Which of 11 crystals of space group Cmmm comes to a formation energy of -1.5476 eV/atom, within 0.0500 eV/atom, is found by calculating the candidates one after another with PBEsol in VASP 6.6.1.

The following table shows the mean atomic mass of each candidate, a property available before the search begins.

| candidate | mean atomic mass (u) |
|---|---|
| VSO | 33 |
| FeNi6Pt | 75 |
| TlBiI4 | 153 |
| GeTeO4 | 44 |
| Co3Pd2Si3Ge2 | 62 |
| MnNi5 | 58 |
| VRe3 | 152 |
| YZr2InN4 | 55 |
| Mn2InB2 | 49 |
| TaW5 | 183 |
| MoSnS4 | 57 |

For crystals of space group Cmmm, earlier results suggest a useful rule: where the mean atomic mass is higher, the formation energy is mostly higher too. This helps decide which candidate to try.

For GeTeO4, tried first, the formation energy is -1.2355 eV/atom.

Too high, so we move to a lower mean atomic mass. The choice is VSO, whose mean atomic mass is 33 u, and its result is -1.5713 eV/atom.

With this, the target of -1.5476 eV/atom is met within the tolerance, and the search among the crystals is over.